Aim: find the share of Br replaced by I at which Cs2AgBiBr6 (Fm-3m) has a volume per atom of 39.06 Å³, within 0.40 Å³. Method: PET-MAD-S 1.6, run in UPET. The choice is restricted to 0, 33.3, 66.7, 83.3 and 100 %.

First run at 0 %: the result is 36.41 Å³.

The first run used the setting at one end of the range, and its value was too low. Only settings on one side remain, so 33.3 % is next. It gives 39.14 Å³. That is within the tolerance, so the search ends here.